The search covers 10 films that contain selenium. The goal is a surface energy of 0.46 J/m² within 0.01 J/m², calculated for each candidate in turn with PET-MAD-S 1.6+D3(BJ) in UPET.

Previous calculations supply the mean nearest-neighbour distance of all candidates, listed below.

```
candidate	crystal structure	film	mean nearest-neighbour distance (Å)
TeSe(100)	C2	16.5 Å	2.53
ZnCdSeS(010)	Pmc2_1	21.1 Å	2.41
ZnCd2SeS2(11-20)	P3m1	8.3 Å	2.40
CaSeO3(110)	Pnma	5.2 Å	1.80
Zn4TeSeS2(010)	Cm	4.0 Å	2.31
Zn3Se2S(11-20)	P3m1	4.0 Å	2.31
HgSe(11-20)	wurtzite	8.9 Å	2.59
Cd2HgTe2Se(010)	Imm2	9.2 Å	2.70
ZnSe(11-20)	wurtzite	6.1 Å	2.39
InAgSe2(110)	I-42d	10.9 Å	2.57
```

Among films that contain selenium, those with a larger mean nearest-neighbour distance mostly have a lower surface energy in earlier results, and this guides our choice.

The search begins with Zn3Se2S(11-20). The calculation yields a surface energy of 0.51 J/m².

The result lies above the target. You move to a larger mean nearest-neighbour distance and pick ZnCdSeS(010) (2.41 Å), which yields 0.56 J/m².

The rule of thumb fails for ZnCdSeS(010), whose result lies further from the target. Other factors besides the mean nearest-neighbour distance matter, and the search continues. To bring the value down, you take Cd2HgTe2Se(010), with a larger mean nearest-neighbour distance (2.70 Å), and obtain 0.36 J/m².

From a linear estimate, the target sits at a mean nearest-neighbour distance of about 2.56 Å. InAgSe2(110), with 2.57 Å, is the nearest candidate left and gives 0.46 J/m².

That matches the target of 0.46 J/m², and the search ends after four runs.